**OsGe (P2_13) and the biaxial strain in the (111) plane needed for a target volume per atom**

We look for the biaxial strain in the (111) plane that brings the volume per atom of OsGe (P2_13) to 15.336 Å³, within 0.030 Å³, using PBE calculations in VASP 6.6.1. Only the settings -0.8, 0, +0.8 and +1.6 % are available for calculation.

The search opens at 0 % with a result of 15.153 Å³. So far the result is too low, and physics points the way: stretching a crystal usually gives it more volume. The search therefore tries +1.6 % and obtains 15.504 Å³. Drawing a straight line through the two latest points puts the target near +0.83 %. At +0.8 %, the nearest setting we can use, the value is 15.327 Å³. That meets the target of 15.336 Å³ within the tolerance, so no further runs are needed.

Every run mentioned so far appears in the table below, listed in the order it took place.

| strain (%) | volume per atom (Å³) |
|---|---|
| 0 | 15.153 |
| 1.6 | 15.504 |
| 0.8 | 15.327 |